At which biaxial strain in the (010) plane does the mean nearest-neighbour distance of LiCuS2 (Pnnm) reach 2.2918 Å, to within 0.0006 Å? Calculations with PBEsol in GPAW 26.7.0 can answer that. Runs are possible at -4.5, -3, -1.5 and 0 %, and at no other settings.

The first run, at 0 %, gives 2.3032 Å. The result so far is too high, and physics points the way: stretching a crystal usually moves its atoms apart. Moving accordingly to -3 % gives 2.3022 Å. That was a move in the right direction, only too short. A run further on, at -4.5 %, yields 2.2919 Å. That meets the target within the tolerance, so no further runs are needed.

The table that follows gathers every run in this search, from first to last.

| strain (%) | mean nearest-neighbour distance (Å) |
|---|---|
| 0 | 2.3032 |
| -3 | 2.3022 |
| -4.5 | 2.2919 |